At which strain along [11-20] under uniaxial stress does the volume per atom of MoP (WC type) come to 14.69 Å³, within a tolerance of 0.01 Å³? Calculations with PET-OMat-S, carried out in UPET, are used to answer this. Runs were possible at 0, +1.2, +2.4 and +3.6 % only, and the discussion below is confined to these settings.

The first calculation, at 0 %, gives 14.49 Å³. At +1.2 %, the calculation gives 14.59 Å³. This setting was selected because the preceding value was too low and because stretching a crystal usually gives it more volume. Linear estimation from the two latest runs suggests a setting of about +2.4 %. The nearest available choice, +2.4 %, is calculated next and yields 14.69 Å³. With this result, the target of 14.69 Å³ is met within the tolerance, and the search concludes after three runs.